Reaching a chosen mean nearest-neighbour distance in ZnTe (zinc blende) by adjusting shear strain between [110] and [001]

At which shear strain between [110] and [001] does the mean nearest-neighbour distance of ZnTe (zinc blende) reach 2.632 Å, within 0.001 Å? To answer this, calculations with r2SCAN in the unnamed plane-wave code are run at several settings. The settings available for the runs are limited to 0, +1.2, +2.4 and +3.6 %.

A first calculation at 0 % returns 2.647 Å. An extreme setting was used for the first run, and the value it produced is too high. This leaves settings on one side only, and the natural next step is +1.2 %. That run gives 2.642 Å. The linear estimate based on the two most recent runs is about +3.6 %. Since +3.6 % is the nearest setting available, we calculate there and find 2.632 Å. With this result inside the tolerance, the search stops, having taken three runs in total.

The following table brings together all of these runs and keeps them in the order in which they were made.

```
strain (%),mean nearest-neighbour distance (Å)
0,2.647
1.2,2.642
3.6,2.632
```